Finding the thickness of a film with (100) faces that gives Zr2N (rutile) a target mean nearest-neighbour distance

The question here is at which thickness of a film with (100) faces the mean nearest-neighbour distance of Zr2N (rutile) reaches 2.2212 Å, within 0.0020 Å, and we answer it with r2SCAN calculations in the unnamed plane-wave code. Only the settings 5.4, 8.1, 10.7 and 13.4 Å are available for runs, so the search is limited to these.

Starting from 5.4 Å, the result is 2.1986 Å. Since the extreme setting we began with gave a value that was too low, the search could only proceed in one direction. Running 8.1 Å next gave 2.2212 Å. The result is within the tolerance, which completes the search after two runs.